A mean nearest-neighbour distance of 1.75 Å, within 0.02 Å, is the target of this search among 12 crystals that contain hafnium. For each candidate, the mean nearest-neighbour distance is obtained from a separate PBEsol calculation in VASP. The mean atomic mass of each candidate is already known and is listed in the following table.

| candidate | mean atomic mass (u) |
|---|---|
| HfTa4C5 (R-3m) | 96 |
| HfSnO4 (I4_1md) | 60 |
| Zr2Hf2Si3GeO16 (P-4m2) | 40 |
| ZrHfPb2O6 (R3m) | 78 |
| HfNb2MoAs4 (Pmm2) | 95 |
| Sr3Hf2SnO9 (P-3m1) | 59 |
| HfSnS4 (P-4m2) | 71 |
| ZrHfNO (R3m) | 75 |
| HfTiSiN (R3m) | 67 |
| HfWO5 (Pm) | 63 |
| Hf2NbWO8 (Pm) | 63 |
| Sr2ZrHfO6 (Amm2) | 54 |

Among crystals that contain hafnium, earlier results show that the mean nearest-neighbour distance is mostly larger where the mean atomic mass is higher. The candidates are chosen with this in mind.

The calculation of ZrHfNO is carried out first and gives 2.22 Å. The last result exceeds the target. A candidate with a lower mean atomic mass is therefore calculated: Sr2ZrHfO6 (54 u), which yields 2.16 Å. This result is above the target, so a crystal with a lower mean atomic mass is taken next: Zr2Hf2Si3GeO16, whose mean atomic mass is 40 u. It gives 1.74 Å. This is within the tolerance around the target of 1.75 Å, so this crystal is the one sought. The search is ended after three runs.